Single layers screened by ionisation energy

The question was which of 13 single layers had an ionisation energy of 5.36 eV, within 0.06 eV. It was answered by rev-vdW-DF2 calculations in VASP, one candidate after another.

Values of the band gap were available from earlier calculations for all candidates. They are collected in the table below.

```json
[
  {"candidate": "Sn3Se4S2", "band gap (eV)": 0.780},
  {"candidate": "Sc2Te2Se", "band gap (eV)": 0.254},
  {"candidate": "WS2", "band gap (eV)": 1.891},
  {"candidate": "Ge6Sn2Se5S3", "band gap (eV)": 1.061},
  {"candidate": "Hf2SnS6", "band gap (eV)": 1.040},
  {"candidate": "ZrHf2Se6", "band gap (eV)": 0.474},
  {"candidate": "AgNO2", "band gap (eV)": 1.181},
  {"candidate": "VTe2", "band gap (eV)": 0.000},
  {"candidate": "Hg4TeSO8", "band gap (eV)": 2.080},
  {"candidate": "Pb3SO6", "band gap (eV)": 2.750},
  {"candidate": "MnGeP2Se6", "band gap (eV)": 0.655},
  {"candidate": "PtSnS4", "band gap (eV)": 1.174},
  {"candidate": "BiSb3Te2Se4", "band gap (eV)": 0.850}
]
```

The choice of the next candidate was guided by earlier results for single layers: in these, a larger band gap was mostly found together with a higher ionisation energy.

First, BiSb3Te2Se4 was calculated, giving 5.78 eV. The value exceeded the target, so the search moved to a smaller band gap, taking ZrHf2Se6 (0.474 eV). It gave 5.70 eV. The result was above the target, and the next candidate was chosen with a smaller band gap. This was VTe2 (0.000 eV), which gave 5.25 eV. The straight line through the two latest results met the target at a band gap of about 0.116 eV, and Sc2Te2Se, at 0.254 eV, was the nearest candidate left. It gave 5.38 eV. This crystal met the target of 5.36 eV and was therefore the one sought.